Matching an ionisation energy specification within films that contain hafnium

This memo reports a search among 11 films that contain hafnium for one with an ionisation energy of 7.730 eV, to within 0.200 eV. Candidates are calculated one after another with PBEsol using GPAW. Prior to the calculations, each structure was relaxed with PBE. Below are the candidates with their band gap, obtained in earlier calculations.

```
candidate       crystal structure                    film  band gap (eV)
HfTiC2(10-10)                R-3m                   3.7 Å            0.4
Zr2HfO6(010)                    –  8 Å, Hf at the surface            2.1
Hf2Sn3O10(110)                  –  7 Å, Hf at the surface            1.7
HfTiO4(010)                P2_1/m                   3.6 Å            3.8
Hf2Ge3O10(001)                  –  7 Å, Hf at the surface            1.3
HfSiC2(11-20)              P6_3mc                   6.6 Å            0.9
HfC(110)              zinc blende                   7.1 Å            0.3
HfSnO4(010)                P2_1/m                   3.5 Å            2.8
MgHfN2(110)                 I-42d                   8.6 Å            1.3
CaHfTeO2(100)                I4mm                   7.6 Å            1.0
ZrHfO4(010)                  Pmmn                   3.6 Å            3.6
```

For films that contain hafnium, earlier results link a larger band gap to a higher ionisation energy in most cases. The choice of candidates follows that trend.

A first calculation for Zr2HfO6(010) returns 3.996 eV. Too low. Moving to a larger band gap, the next candidate is HfTiO4(010) (3.8 eV), which gives 7.847 eV. The crystal meets the requirement, so no further candidates are checked. Total: two runs.